Objective: find the biaxial strain in the (001) plane at which the minimum direct gap of AlB7N8 (Cm) reaches 4.10 eV, within 0.01 eV. Method: PBE calculations in SIESTA 5.4.2. Calculations can be carried out for 0, +1, +2 and +3 % only, and at no other setting.

Starting at 0 %, the calculation gives 3.88 eV.
Result of the first run, made at an extreme setting: too low. This leaves settings on one side only. +1 % is run next and gives 4.00 eV.
The last two runs, joined by a straight line, give an estimate of about +1.8 %. The next run is at +2 %, the nearest setting available, and gives 4.10 eV.
This is within tolerance of the target, and the search ends.